Question: which of these 12 crystals that contain rubidium reaches a mean nearest-neighbour distance of 3.45 Å, within 0.05 Å? We answer it with PBEsol in GPAW, one candidate per run.

For every candidate, the mean atomic mass is known in advance. Here it is.

| candidate | mean atomic mass (u) |
|---|---|
| Rb4PBr (P-6m2) | 75.5 |
| RbNaS (P4/nmm) | 46.8 |
| Rb2MgZnH6 (Fm-3m) | 26.7 |
| Rb2CdPbBr6 (P4/mmm) | 97.0 |
| Rb2TeBr3Cl3 (R3m) | 71.6 |
| CsRbBa2I6 (Pmn2_1) | 125.4 |
| Rb2LiInCl6 (P4/mmm) | 50.5 |
| RbBrO3 (R3m) | 42.7 |
| Cs3RbBa4I12 (Pm) | 127.8 |
| Rb2NaInF6 (Fm-3m) | 42.3 |
| Rb5PF2 (P4/mmm) | 62.0 |
| RbCaBr3 (cubic perovskite) | 73.1 |

For crystals that contain rubidium, earlier results show that a higher mean atomic mass mostly goes with a larger mean nearest-neighbour distance. We use this to pick the next candidate. For Rb2LiInCl6, the first candidate, the mean nearest-neighbour distance is 2.65 Å. The value is below the target. So the next crystal should have a higher mean atomic mass. Rb2CdPbBr6 has 97.0 u, and it gives 2.98 Å. The result is too low. Next comes a crystal with a higher mean atomic mass. We take Cs3RbBa4I12 (127.8 u) and get 3.48 Å. This is the crystal we were looking for.